A value of the pressure is sought for which TaSbO5 (I4mm) has a density of 4.93 g/cm³, within 0.02 g/cm³. The density is calculated with PBEsol using GPAW. Runs are limited to the following settings: 0, 2.5, 5 and 7.5 GPa.

The search is begun at 5 GPa, where 5.13 g/cm³ is found. So far the value is too high. It is known that pressure raises the density, and the search is therefore moved to 2.5 GPa, where 5.03 g/cm³ results. The last two runs, joined by a straight line, put the target at roughly 0.0 GPa. The run is made at 0 GPa, the nearest available setting, and gives 4.93 g/cm³. With this result inside the tolerance, the search is complete after three runs.